**Which strain along [001] under uniaxial stress gives FeW (Cmmm) the wanted transverse strain**

To find the strain along [001] under uniaxial stress at which FeW (Cmmm) has a transverse strain of 0.489 % (within 0.050 %), I ran EAM calculations in LAMMPS 22 Jul 2025. The set of possible settings is fixed: -2, -1, +1 and +2 %.

I started at −1 %, which gives 0.251 %. So far the value is too low. The next setting follows from the fact that a crystal that is stretched in one direction usually shrinks across it, which points to −2 %. Its result is 0.517 %. The value is acceptably close to 0.489 %, so no further runs are needed. Between the calculated points, 0.489 % would be hit at about −1.89 %.